The aim is to find, among 13 crystals that contain aluminium, one with a Young's modulus of 219 GPa, within a tolerance of 7 GPa. The calculations use PET-OMat-S in UPET and are done one candidate at a time. The volume per atom of each candidate is known from earlier calculations and is listed below.

```
candidate,volume per atom (Å³)
Al6AsP2N3 (P31m),15.6
AlAgTeSe (Cc),28.3
Mn4AlInC2 (P-6m2),11.8
CrAlMo4N6 (R3),9.6
Al2GaCo2Pt (Cmmm),12.9
TiAlCu6 (Pmm2),12.6
Al6AsN5 (P31m),12.2
AlIn5P6 (Pmm2),25.4
Al5GaSb2As3P (Pm),25.2
LiAl3Ni12 (P4/mmm),11.1
Li2AlGaTe4 (Pc),30.7
Al2Cu2Ag (R3m),14.6
TiAl2GaSb4 (P-4m2),30.7
```

We rely on a trend seen in earlier results for crystals that contain aluminium. Those with a larger volume per atom mostly have a lower Young's modulus. The search begins with AlIn5P6, and the result is 85 GPa. Since the value falls short of the target, Al2Cu2Ag was taken next because of its smaller volume per atom of 14.6 Å³. The result is 83 GPa. Contrary to the rule of thumb, Al2Cu2Ag takes us further from the target. The volume per atom clearly does not decide everything, and we carry on. Since the value falls short of the target, CrAlMo4N6 was taken next because of its smaller volume per atom of 9.6 Å³. The result is 416 GPa. A straight line through the two latest results meets the target at a volume per atom of about 12.6 Å³, so the next candidate is TiAlCu6, at 12.6 Å³. It yields 127 GPa. A linear estimate from the last two results points to a volume per atom of about 11.6 Å³. The closest candidate left is Mn4AlInC2, at 11.8 Å³. It gives 216 GPa. This crystal is the one the search was for. It took five runs to find it.